## Tuning the density of WMo (Cmmm) through the biaxial strain in the (100) plane

The aim is to find the biaxial strain in the (100) plane at which the density of WMo (Cmmm) reaches 14.80 g/cm³, within 0.02 g/cm³. Calculations with LDA in Quantum ESPRESSO 7.5 are used to answer this. The choice is limited to 0, +0.8, +1.6 and +2.4 %, because runs were possible only at these settings.

A first run at 0 % results in 15.25 g/cm³.
Up to this point the value was too high. It is known that stretching a crystal usually lowers its density, so the search moved to +0.8 % and obtained 15.10 g/cm³.
The last two runs give a linear estimate of about +2.40 %. The nearest setting to this is +2.4 %, where the result is 14.80 g/cm³.
The difference from the target is within the tolerance, and the search was complete after three runs.